## Picking one of the films with (110) faces by its minimum direct gap

Which of 10 films with (110) faces has a minimum direct gap of 3.48 eV, give or take 0.10 eV? To answer this, we calculate the minimum direct gap of one candidate after another, using PBEsol in the unnamed plane-wave code.

For every candidate the mean nearest-neighbour distance is known from earlier calculations, and the table below summarises these values.

```
candidate	crystal structure	film	mean nearest-neighbour distance (Å)
Pb4TeSe2S(110)	P4mm	15.4 Å	2.880
CuCl(110)	zinc blende	5.6 Å	2.240
ScTaO4(110)	P2/c	7.3 Å	1.885
CdTe(110)	–	9 Å, Te at the surface	2.765
MgSe(110)	rock salt	11.7 Å	2.615
MgO(110)	rock salt	22.3 Å	2.078
BaSrBiCl(110)	P4/mmm	13.2 Å	3.219
CuI(110)	zinc blende	14.8 Å	2.536
K2SiF6(110)	Fm-3m	8.6 Å	1.938
GePbSe2(110)	–	9 Å, Ge at the surface	2.733
```

Since earlier results for films with (110) faces show that those with a larger mean nearest-neighbour distance mostly have a smaller minimum direct gap, we let the mean nearest-neighbour distance guide our choice. The calculation for MgSe(110), our first candidate, yields 1.17 eV. The result lies below the target. Following the rule of thumb, we pick a crystal whose mean nearest-neighbour distance is smaller, namely MgO(110) (2.078 Å), and obtain 2.20 eV. Too low. A crystal with a smaller mean nearest-neighbour distance should bring us closer, so we try ScTaO4(110) with 1.885 Å, which gives 3.55 eV. That makes this crystal the one sought, and no further candidates need to be checked.